The aim here is to find, among 8 crystals of four elements, one with a bulk modulus of 186.6 GPa to within 6.0 GPa. Each candidate gets its own PBEsol calculation in Quantum ESPRESSO 7.5, one after the other.

From previous calculations we know the volume per atom for every candidate. Here they are:

```
candidate          volume per atom (Å³)
CsKHCl (P4mm)                      32.6
Sr6BiSbN2 (Fm-3m)                  27.3
CsRbSnCl6 (F-43m)                  29.7
In3SbAsP (Imm2)                    29.2
Sc2AlInN4 (P3m1)                   13.4
GaHgSbSe (R3m)                     28.6
Al3BP2N2 (P-4m2)                   12.8
YSc2InN4 (I4/mmm)                  12.4
```

Earlier results for crystals of four elements show that those with a larger volume per atom mostly have a lower bulk modulus. We use this to guide the choice. The first candidate is Sc2AlInN4, and it gives 148.1 GPa. The value is too low, so we went for YSc2InN4, which has a smaller volume per atom of 12.4 Å³. It gives 189.1 GPa. So this is the crystal we were looking for, and the search ends after two runs.